At which biaxial strain in the (11-20) plane does the in-plane stress of LiNbO3 (R3c) come to -2.881 GPa, within 0.500 GPa? Calculations with PBE in Quantum ESPRESSO answer this. The data set covers -2.4, -1.2, +1.2 and +2.4 % and no intermediate settings.

First, at -2.4 %: -5.949 GPa. It is known that more stretching needs more tensile stress. With the current value too low, the next setting is +1.2 %, and it gives 2.487 GPa. Drawing a straight line through the last two results puts the target near -1.1 %. The closest setting on offer, -1.2 %, gives -2.828 GPa. That result is close enough to -2.881 GPa, and the search stops after three runs.